Screening crystals of space group P31m that contain nitrogen for a target band gap

The question is which of 13 crystals of space group P31m that contain nitrogen has a band gap of 1.34 eV, to within 0.09 eV. Candidates are calculated one after the other with r2SCAN in VASP. The geometries used here come from an earlier relaxation with PBEsol. The mean atomic mass is already known for every candidate. The table below lists it.

```
candidate     mean atomic mass (u)
Al5GaN6                      24.06
YSc3Ga3In2N9                 43.81
Hf3W2MoC3N3                  89.76
TaNbCN                       74.97
Y5AlN6                       46.30
TaNb2V3N6                    50.30
Hf3WMo2C3N3                  82.44
TaWCN                        97.70
TaVCN                        64.48
AlIn5N6                      57.09
YSc3Al3In2N9                 36.69
Y2Ga3InN6                    48.82
YGa3In2N6                    50.98
```

Earlier results for crystals of space group P31m that contain nitrogen show that the mean atomic mass and the band gap mostly move in opposite directions. This trend guides the choice of candidates.

First, Al5GaN6 is examined. Its band gap is 4.39 eV. The target lies below this value. The next crystal should have a higher mean atomic mass, and TaNbCN, at 74.97 u, is chosen. Its result is 0.00 eV. A straight line through the last two results puts the target at a mean atomic mass of about 59.43 u. Of the remaining candidates, AlIn5N6 comes nearest, with 57.09 u. It gives 0.64 eV. Drawing a straight line through the two latest results gives a mean atomic mass of roughly 37.53 u. Among those left, YSc3Al3In2N9 lies nearest, at 36.69 u. It yields 2.03 eV. The last two results define a straight line that meets the target at a mean atomic mass near 46.82 u. The candidate Y5AlN6, with 46.30 u, comes closest. The calculation gives 2.02 eV. This result is too high. A crystal with a higher mean atomic mass is taken next. This is YGa3In2N6, with a mean atomic mass of 50.98 u, and it gives 1.43 eV. This is the crystal that was looked for. No further candidate needs to be examined.